The question here is what share of Bi replaced by Sb brings the lattice parameter a of PtBi2 (Pa-3) to 6.65 Å, within 0.01 Å. Runs with PET-OMat-S in UPET are used to find it. Calculations exist at 0, 12.5, 62.5, 87.5 and 100 %. Settings in between were not run.

At 100 %, the first calculation gives 6.55 Å. The first run used a setting at one end of the available range, and its value came out too low. Only settings on one side of it remain, so the next run uses 62.5 %. It gives 6.66 Å. Since this falls within the tolerance, the search is complete. By interpolation between the runs, the setting that gives exactly 6.65 Å is about 65.9 %.